Locating a target value of transverse speed of sound among crystals that contain sulfur

This section describes a search among 12 crystals that contain sulfur for a transverse speed of sound of 1.62 km/s (tolerance 0.05 km/s). Candidates were calculated sequentially with RPBE in SIESTA.

For all candidates, the mean atomic mass is available beforehand, as listed below.

```
candidate    structure  mean atomic mass (u)
CdS        zinc blende                  72.2
Cd2TeS             R3m                  96.1
Hf2SN2        P6_3/mmc                  83.4
Zn2SeS           P-4m2                  60.4
CdPb2S3          P-3m1                 103.8
Mg2TeS             R3m                  52.1
WS3          ReO3 type                  70.0
ZnCd2Te2S         P3m1                  96.2
Hg4TeS3          P-4m2                 128.3
Mg2SeS           P-4m2                  39.9
Cd2SeS           P-4m2                  84.0
CdHgSeS           P3m1                 106.0
```

For crystals that contain sulfur, earlier calculations indicate that the transverse speed of sound is mostly lower where the mean atomic mass is higher. This relation informed the order in which candidates were examined. We began with Cd2SeS, obtaining a transverse speed of sound of 1.82 km/s. This is too high, so a crystal with a higher mean atomic mass was chosen next: Cd2TeS, with a mean atomic mass of 96.1 u. It gives 1.67 km/s. The search thus ends with this crystal, whose value agrees with the target of 1.62 km/s within the tolerance.